Using ABINIT 10.8.3 at the PBE level, we search for the share of Pd replaced by Ir at which the volume per atom of Pd (fcc) equals 14.465 Å³ within 0.040 Å³. The available runs are restricted to settings of 0, 25, 50, 75 and 100 %.

An initial calculation at 25 % yields 14.985 Å³.

Because the value is too high and one run alone does not reveal which way to proceed, a second calculation at 75 % is carried out. It returns 14.646 Å³.

The direction was right but the step too small. A run at 100 %, further along, gives 14.486 Å³.

The result agrees with the target of 14.465 Å³ within the tolerance, which concludes the search.